One candidate at a time, the work function of 10 films that contain ruthenium is calculated with rev-vdW-DF2 in CP2K until one comes to 3.86 eV within 0.03 eV.

The mean nearest-neighbour distance of each candidate, from earlier calculations, is listed below.

```json
[
  {"candidate": "RuGe(001)", "crystal structure": "P2_13", "film": "9.8 Å", "mean nearest-neighbour distance (Å)": 2.4834},
  {"candidate": "AlRu(110)", "crystal structure": "–", "film": "12 Å, Al at the surface", "mean nearest-neighbour distance (Å)": 2.5589},
  {"candidate": "BaRu2As2(101)", "crystal structure": "I4/mmm", "film": "11.8 Å", "mean nearest-neighbour distance (Å)": 2.6296},
  {"candidate": "TaNb2Ru4W(010)", "crystal structure": "–", "film": "12 Å, W at the surface", "mean nearest-neighbour distance (Å)": 2.6084},
  {"candidate": "TiTaNb2Ru4(010)", "crystal structure": "–", "film": "12 Å, Ti at the surface", "mean nearest-neighbour distance (Å)": 2.6415},
  {"candidate": "TiAl2Ru3(110)", "crystal structure": "–", "film": "12 Å, Ti at the surface", "mean nearest-neighbour distance (Å)": 2.5583},
  {"candidate": "RuTe2(010)", "crystal structure": "–", "film": "13 Å, Te at the surface", "mean nearest-neighbour distance (Å)": 2.6190},
  {"candidate": "TaNb3Ru4(010)", "crystal structure": "–", "film": "12 Å, Nb at the surface", "mean nearest-neighbour distance (Å)": 2.6410},
  {"candidate": "ZrAl2Ru3(110)", "crystal structure": "–", "film": "12 Å, Zr at the surface", "mean nearest-neighbour distance (Å)": 2.5642},
  {"candidate": "TaNb2VRu4(010)", "crystal structure": "–", "film": "12 Å, V at the surface", "mean nearest-neighbour distance (Å)": 2.5815}
]
```

Earlier results suggest that, within films that contain ruthenium, the work function is mostly smaller where the mean nearest-neighbour distance is larger. This informs the next choice. Candidate one is BaRu2As2(101): 4.33 eV. The last result is too high, so a crystal with a larger mean nearest-neighbour distance comes next: TiTaNb2Ru4(010), at 2.6415 Å. It gives 3.88 eV. Close enough to 3.86 eV, so this crystal is the one looked for.